This memo reports a search for the pressure at which NaInTe2 (I4/mcm) has a mean nearest-neighbour distance of 2.9989 Å, to within 0.0020 Å. All runs use r2SCAN in the unnamed code. Runs are available only at 0, 0.5, 1 and 2 GPa.

At 0 GPa, the starting point, the result is 3.0105 Å. The value so far is too high. Since pressure usually brings the atoms closer together, the next run moves to 1 GPa, which gives 2.9883 Å. Drawing a straight line through the last two results puts the target near 0.52 GPa. At 0.5 GPa, the nearest setting available, the result is 2.9986 Å. Since this is within tolerance, the search ends after three runs.